## BaZn2As2 (Pnma): finding the strain along [100] under uniaxial stress that gives a chosen volume per atom

Which strain along [100] under uniaxial stress puts the volume per atom of BaZn2As2 (Pnma) at 21.260 Å³, within 0.030 Å³? Calculations with PET-OMAD-S+D3(BJ) in UPET settle it. Runs are only available at -3, -1.5, 0, +1.5 and +3 %.

I started at 0 % and got 21.538 Å³. So far the result is too high. Because stretching a crystal usually gives it more volume, the setting moves to −3 %, which gives 21.250 Å³. Close enough to 21.260 Å³, so that ends the search after two runs.